Reaching a chosen electron affinity in InS (P6_3/mmc) by adjusting the number of layers

For InS (P6_3/mmc), the number of layers giving an electron affinity of 4.70 eV within 0.02 eV is sought through PBE+D3(BJ) calculations in Quantum ESPRESSO 7.5. We considered exclusively the values 1, 2, 3 and 4 layers.

Initially, at 1 layer, the value is 4.52 eV. An initial calculation at the limit of the range gave a value below the target. Only settings in one direction are therefore left, and 2 layers follows with 4.70 eV. The result agrees with the target of 4.70 eV within the tolerance, and the search is complete.